Here is a search problem. Which of these 14 crystals that contain yttrium has a shear modulus of 70 GPa to within 2 GPa? We answer it with SevenNet at the SevenNet-0 level, one candidate after another.

We start from the volume per atom of the candidates, which earlier calculations provide:

\begin{tabular}{lrr}
\hline
candidate & structure & volume per atom (Å³) \\
\hline
YAlIn2N4 & P3m1 & 15.40 \\
YScN2 & C2/m & 13.21 \\
Y4NbBi2SbS14 & C2/m & 24.49 \\
Y3ZnTlP4 & P-43m & 30.22 \\
La2YScO6 & P-3m1 & 16.51 \\
Y2TaNbO8 & P1 & 12.37 \\
YPt3 & Cu3Au type & 17.60 \\
YAl3In2N6 & Cm & 13.54 \\
YRu2ReSi2 & Cmmm & 16.42 \\
LaY2NbO7 & Cmcm & 14.02 \\
YScTa2O8 & P2 & 12.62 \\
LaYCr2O6 & P4/mmm & 11.75 \\
LaY2AlO6 & Cmc2\_1 & 14.15 \\
Y2TaAs3O & Immm & 21.69 \\
\hline
\end{tabular}

Among crystals that contain yttrium, a larger volume per atom has mostly gone with a lower shear modulus in earlier results, which tells us where to look. Our first calculation is for YPt3, and it gives a shear modulus of 45 GPa. Since the result is too low, YScTa2O8 comes next. Its volume per atom of 12.62 Å³ is smaller. The calculation gives 54 GPa. Being below the target, the result points to a smaller volume per atom. For LaYCr2O6 (volume per atom 11.75 Å³), the calculation gave 70 GPa. The result is close enough, so the search can stop here with this crystal.